### The pressure that gives Al2Ga3BN6 (Cm) a chosen band gap

This entry records a search for the pressure at which Al2Ga3BN6 (Cm) attains a band gap of 3.38 eV to within 0.01 eV, using LDA in SIESTA. The crystal structures used here had been relaxed beforehand with PBEsol. Calculations for this entry are available only at 0, 2, 4 and 6 GPa.

The first run, at 0 GPa, gives 3.19 eV. The opening run sat at the end of the available range and fell short of the target. Only one direction is left to try, so 2 GPa follows, with a result of 3.25 eV. A straight line through the last two runs reaches the target at about 6.3 GPa. The nearest available setting is 6 GPa, which gives 3.38 eV. The result lies within the allowed deviation from the target, so the search ends after three runs.